### Finding the biaxial strain in its plane that sets the film height of ZrHf2TiBr4N4 (single layer)

Which biaxial strain in its plane gives ZrHf2TiBr4N4 (single layer) a film height of 5.66 Å, within 0.01 Å? Runs with LDA in GPAW 26.7.0 are used to find it. Runs are available only at 0, +0.75, +1.5 and +2.25 %.

Starting at +0.75 %, the calculation gives 5.69 Å. This is too high. One run does not show which way to go, so a second run is made at 0 %. It gives 5.73 Å. A linear estimate from the last two runs puts the target near +1.31 %. The closest setting is +1.5 %, which gives 5.65 Å. This value lies close enough to the target of 5.66 Å. The search is complete.

The table below lists all runs described above, in the order in which they were made.

```
strain (%),height (Å)
0.75,5.69
0,5.73
1.5,5.65
```